## Tuning the lattice parameter a of Cd5Te4Se (I-4) by share of Cd replaced by Hg

The aim is to find the share of Cd replaced by Hg at which the lattice parameter a of Cd5Te4Se (I-4) reaches 10.2264 Å, within 0.0020 Å. Calculations with PET-MAD-S 1.6 in UPET 0.3.1 are used to answer this. Runs can be carried out at 0, 20, 60, 80 and 100 %, and at no other settings.

The first run, at 100 %, gives 10.2722 Å.

Because the opening run at the extreme end of the range already produced a value above the target, the search could move in one direction only. At 80 % the result was 10.2573 Å.

From a straight line through the latest two points, the target is expected at about 39 %. The next run therefore uses 20 %, the closest available setting, and yields 10.2338 Å.

The last two runs, joined by a straight line, point to roughly 1 %. Since 0 % is the nearest setting available, it is calculated next and gives 10.2272 Å.

In total four runs were needed, as this result falls within the tolerance.